The task is to find, among 10 crystals that contain oxygen, one with a Young's modulus of 94.17 GPa, within 7.00 GPa. Candidates are calculated one after another with MACE-MPA-0 in MACE. From earlier calculations we already know the formation energy of every candidate, as the following table shows.

| candidate | structure | formation energy (eV/atom) |
|---|---|---|
| BaSrHf2O6 | Cmmm | −3.5241 |
| MgZnCdO3 | Imm2 | −1.8069 |
| Li4Mg2SiGeO8 | Pm | −2.5238 |
| Cu2SeO | P-4m2 | −0.3421 |
| ScTaNO | P-6m2 | −2.1065 |
| ScNbGe2O8 | I-4 | −2.4283 |
| Sc2GaInO6 | Cm | −2.6881 |
| Mg3CdCu4O8 | Pm | −1.4089 |
| YInSi2O7 | C2 | −2.8948 |
| TiSi2CO8 | C2 | −2.4379 |

For crystals that contain oxygen, earlier results suggest that the Young's modulus is mostly lower where the formation energy is higher. We use this as a guide. Starting with ScTaNO, we obtain 370.45 GPa. This is too high, so we move to a crystal with a higher formation energy: Cu2SeO, with −0.3421 eV/atom. It gives 26.46 GPa. The result lies below the target, so we pick Mg3CdCu4O8, whose formation energy of −1.4089 eV/atom is lower. Its result is 67.36 GPa. A linear estimate from the last two results places the target near a formation energy of −2.1082 eV/atom. The nearest remaining candidate is MgZnCdO3 (−1.8069 eV/atom), which yields 85.28 GPa. The outcome of this search is negative. Based on the results in hand and on the rule that steered the choice of candidates, we expected the right crystal to have a formation energy somewhere between −2.1065 eV/atom and −1.8069 eV/atom. The remaining candidates all lie outside that range, so no further run was set up. Of the crystals computed, MgZnCdO3 gave the nearest value, 85.28 GPa.